The goal is a mean nearest-neighbour distance of 2.4053 Å for CdZnS2 (P-4m2), give or take 0.0004 Å. The question is what biaxial strain in the (001) plane gets there. We use r2SCAN calculations in VASP to find out. Runs were possible at a fixed set of settings only. These were -0.5, 0, +0.5 and +1 %.

At -0.5 %, the calculation gives 2.3965 Å.

The search tries +0.5 % next and gets 2.4025 Å. The reason for this choice is simple. The value was too low, and stretching a crystal usually moves its atoms apart.

A linear estimate from the last two results points to about +0.97 %. We run the closest setting, +1 %, and get 2.4054 Å.

The target is reached, and the search ends after three runs.

Below is a list of every run, from first to last.

| strain (%) | mean nearest-neighbour distance (Å) |
|---|---|
| -0.5 | 2.3965 |
| 0.5 | 2.4025 |
| 1 | 2.4054 |